**Finding the biaxial strain in the (001) plane that gives Fe (bcc) a chosen mean nearest-neighbour distance**

The task: find the biaxial strain in the (001) plane at which Fe (bcc) has a mean nearest-neighbour distance of 2.3888 Å, give or take 0.0010 Å. Calculations with LDA, run in VASP 6.6.1, will answer it. In this tutorial, the only settings we can run are -1.6, -0.8, 0, +0.8 and +1.6 %.

To begin, a run at 0 % yields 2.3828 Å.
So far the value is too low. Since stretching a crystal usually moves its atoms apart, the next setting should lie on the side this points to, so we try +1.6 %. It gives 2.3954 Å.
Using a straight line through the two latest results, the estimate is about +0.76 %. The closest setting we can use is +0.8 %, and it yields 2.3888 Å.
This result is close enough to the target of 2.3888 Å, and the search stops here after three runs.

The table below lists every run described above, in the order in which it was made.

```
strain (%)	mean nearest-neighbour distance (Å)
0	2.3828
1.6	2.3954
0.8	2.3888
```